The question is what biaxial strain in the (0001) plane brings the strain normal to the plane of Al3SbAs2 (P3m1) to 0.27 %, give or take 0.05 %. It is settled by PBEsol calculations in VASP. Runs are possible only at -1, -0.5, +0.5 and +1 %.

The first run, at -1 %, gives 0.50 %.

The value so far is too high. Since a crystal that is stretched in a plane usually gets thinner across it, the next setting is +0.5 %, on the side this points to. It gives -0.24 %.

The last two runs, joined by a straight line, point to about -0.53 %. The run is made at -0.5 %, the nearest setting, and gives 0.25 %.

The result is within the tolerance. The search is complete after three runs.